Using PBE0 in the unnamed plane-wave code, we went through 12 crystals of three elements one candidate at a time, looking for one with a minimum direct gap of 4.83 eV, within 0.20 eV. The crystal structures had been relaxed with PBEsol before these calculations.

The mean atomic mass is already known for every candidate and is listed below.

| candidate | mean atomic mass (u) |
|---|---|
| AlGa4Sb5 (R3m) | 91 |
| Hf2TiO6 (P-3m1) | 56 |
| ScAgS2 (R3m) | 54 |
| KIn2Cl3 (Immm) | 63 |
| Sr3V2O8 (R-3m) | 38 |
| InTlTe2 (I4/mcm) | 144 |
| ZrTiO4 (P-4m2) | 34 |
| MgZnTe2 (R3m) | 86 |
| AlCuO2 (P6_3/mmc) | 31 |
| Sr3Bi2O8 (R-3m) | 62 |
| Si4SnC5 (I-4m2) | 29 |
| LuYO3 (R3c) | 62 |

In earlier results for crystals of three elements, candidates with a higher mean atomic mass mostly had a smaller minimum direct gap, so we let the mean atomic mass steer the search.

First in line is ScAgS2. Its minimum direct gap is 3.74 eV.

Since the value is too low, the next candidate should have a lower mean atomic mass. We chose AlCuO2, with 31 u, and found 4.76 eV.

This meets the target of 4.83 eV within the tolerance, so the search ends with this crystal.